So for ZrSn4S10 (P-3m1), we're looking for the biaxial strain in the (0001) plane where the mean nearest-neighbour distance comes out at 2.585 Å, within 0.002 Å. The runs are PBE+D3(BJ), done in VASP 6.6.1. Runs are possible at -1.6, -0.8, 0, +0.8 and +1.6 %. That's the full list.

First run: 0 %. Result: 2.577 Å. Right now we are too low. Here is the physics: stretching a crystal usually moves its atoms apart. That points to +0.8 %. The result is 2.584 Å. That is within the tolerance. We stop here.